At which biaxial strain in the (0001) plane does the density of MnFeCo4Ni2 (P3m1) reach 9.41 g/cm³, within 0.03 g/cm³? This section answers the question with PBEsol calculations in the unnamed code. The runs can only be made at the following settings: -2, -1, 0, +1 and +2 %.

As a starting point, we take 0 %. The result is 9.27 g/cm³.

At this point the value is too low. It is known that stretching a crystal usually lowers its density, so the search moves to -2 %. The result there is 9.54 g/cm³.

Following a straight line through the last two points, the target should lie near -1.0 %. So the next run is at -1 %, the closest setting, and gives 9.40 g/cm³.

That is close enough to 9.41 g/cm³, and no further runs are needed.